Calculations with CHGNet 0.3.0 in the chgnet package are used to locate the strain along [001] under uniaxial stress at which the transverse strain of ZrHfPb2O6 (Pmm2) equals -0.4 % to within 0.1 %. Runs are available only at -1.6, -0.8, +0.8 and +1.6 %.

Run 1 at -1.6 %: 0.5 %.

Because a crystal that is stretched in one direction usually shrinks across it, a value that is too high calls for a move toward +0.8 %. That run gives -0.2 %.

A linear estimate from the last two runs puts the target near +1.49 %. The closest setting available is +1.6 %, and it yields -0.5 %.

The search ends at +1.6 %, where the value of -0.5 % is within tolerance.

The table below lists all runs described above in the order in which they were made.

| strain (%) | transverse strain (%) |
|---|---|
| -1.6 | 0.5 |
| 0.8 | -0.2 |
| 1.6 | -0.5 |